A search was made for the strain along [001] under uniaxial stress at which the volume per atom of ZrSiO4 (I4_1/amd) equals 10.844 Å³ to within 0.005 Å³, using SG4 as implemented in VASP. Only the settings -2.25, -1.5, -0.75 and 0 % can be examined, as the runs are restricted to these values.

The search begins at −2.25 %, where the value is 10.812 Å³. Because stretching a crystal usually gives it more volume, a result that is too low points to the side of the range where −0.75 % lies, and the run at that setting gave 10.873 Å³. According to a linear estimate from the last two runs, the target lies near −1.46 %. At −1.5 %, the nearest setting available, the calculation yields 10.843 Å³. This lies within the tolerance, and the search ended there.

The following table gathers all of the runs described above, arranged in the order in which they were made.

```
strain (%)  volume per atom (Å³)
−2.25                     10.812
−0.75                     10.873
−1.5                      10.843
```